### Searching crystals of space group Im-3m for a given formation energy

The runs below search 10 crystals of space group Im-3m for one whose formation energy is -3.39 eV/atom, allowing 0.10 eV/atom either way. Each run covers one candidate and uses r2SCAN in the unnamed code. Below, the candidates are listed with their mean atomic mass, which did not need to be calculated for the search.

```json
[
  {"candidate": "Nb3W5", "mean atomic mass (u)": 150},
  {"candidate": "Ta3W5", "mean atomic mass (u)": 183},
  {"candidate": "Sc4Al3Cu", "mean atomic mass (u)": 41},
  {"candidate": "Mn3AlIr4", "mean atomic mass (u)": 120},
  {"candidate": "Mn3AlNi4", "mean atomic mass (u)": 53},
  {"candidate": "Na3W4O12", "mean atomic mass (u)": 52},
  {"candidate": "HfAl3Co4", "mean atomic mass (u)": 62},
  {"candidate": "LaLu3Al4O12", "mean atomic mass (u)": 48},
  {"candidate": "Ba3CaTi4O12", "mean atomic mass (u)": 42},
  {"candidate": "Ta7In", "mean atomic mass (u)": 173}
]
```

Earlier results for crystals of space group Im-3m show that those with a higher mean atomic mass mostly have a higher formation energy. This guides the choice of candidates. First, Ta7In is calculated. Its formation energy is 0.05 eV/atom. That is above the target. The next candidate therefore has a lower mean atomic mass: Ba3CaTi4O12, at 42 u, which gives -3.39 eV/atom. This is the crystal that was looked for, found after two runs.